## Target elastic constant C12 among crystals that contain magnesium

Among 8 crystals that contain magnesium, we search for one with an elastic constant C12 of 55.7 GPa, within 3.0 GPa. Candidates are calculated one at a time with SevenNet-l3i5 in SevenNet 0.13.0. The table lists the formation energy of the candidates, taken from earlier calculations.

| candidate | structure | formation energy (eV/atom) |
|---|---|---|
| MgHg2S3 | P3m1 | −0.5468 |
| SrMg4Ti | P-6m2 | 0.1460 |
| Mg6Se5S | R3 | −1.2765 |
| MgScGa3CdO8 | R3m | −2.1468 |
| MgZnSe2 | P6_3mc | −0.9669 |
| Mg2Pt3O8 | R-3m | −1.1619 |
| Mg3Cu2O5 | I4/mmm | −1.7962 |
| Ba3MgP2O | P4/mmm | −1.2649 |

Earlier results for crystals that contain magnesium show that those with a higher formation energy mostly have a lower elastic constant C12, which guides the choice.

We start with Ba3MgP2O, which gives 19.8 GPa. The result is too low. Next is MgScGa3CdO8, whose formation energy is lower (−2.1468 eV/atom), giving 112.3 GPa. A linear estimate from the last two results gives a formation energy of about −1.6072 eV/atom. The closest remaining candidate, Mg3Cu2O5 at −1.7962 eV/atom, yields 90.5 GPa. The last two results, joined by a straight line, point to a formation energy of about −1.2365 eV/atom. The nearest candidate left is Mg6Se5S (−1.2765 eV/atom), which gives 37.2 GPa. No untried candidate has a formation energy between −1.7962 eV/atom and −1.2765 eV/atom, the interval that the results and the search rule give for a target of 55.7 GPa. The search therefore stops here. The nearest value was 37.2 GPa, for Mg6Se5S.